To determine the biaxial strain in the (0001) plane at which Cd3Hg3SeS5 (P3m1) attains a density of 6.55 g/cm³, within 0.01 g/cm³, a series of PBEsol calculations was carried out in VASP. Only the settings -3, -2, -1 and 0 % can be examined, as the runs are restricted to these values.

At -1 %, the initial run yields 6.40 g/cm³. Because stretching a crystal usually lowers its density, a result that is too low points to the side of the range where -2 % lies, and the run at that setting gave 6.48 g/cm³. A straight line through the last two results reaches the target at about -2.9 %. The nearest available setting is -3 %, which gives 6.55 g/cm³. That result falls within the tolerance, which brought the search to an end.

The runs described above are listed in the following table in the order in which they were carried out.

```
strain (%)	density (g/cm³)
-1	6.40
-2	6.48
-3	6.55
```